# Volume per atom of ZrN (rock salt) as a function of share of Zr replaced by Sc

The target is a volume per atom of 11.8 Å³ for ZrN (rock salt), with a tolerance of 0.1 Å³. The setting varied is share of Zr replaced by Sc, and each point is calculated with PET-OMAD-S in UPET 0.3.1. Calculations are available only at 0, 25, 50, 75 and 100 %.

The search begins at 25 %, with a result of 11.6 Å³. With the value too low and only one point so far, the next calculation is placed at 50 %, which yields 11.4 Å³.

That step moved away from the target. On the other side, 0 % gives 11.8 Å³. That matches the target of 11.8 Å³ within the tolerance, and the search stops here.